The goal here is to find the biaxial strain in the (0001) plane at which ZnS (R3m) has a density of 3.96 g/cm³, within 0.01 g/cm³. We answer this with PBEsol, using VASP 6.6.1. The runs can only be made at the following settings: 0, +1.5, +3 and +4.5 %.

As a starting point, we take +1.5 %. The result is 4.12 g/cm³. To correct a value that is too high, we use the fact that stretching a crystal usually lowers its density. This leads to +4.5 %, and the run gives 3.96 g/cm³. Since this is close enough to 3.96 g/cm³, the search is complete.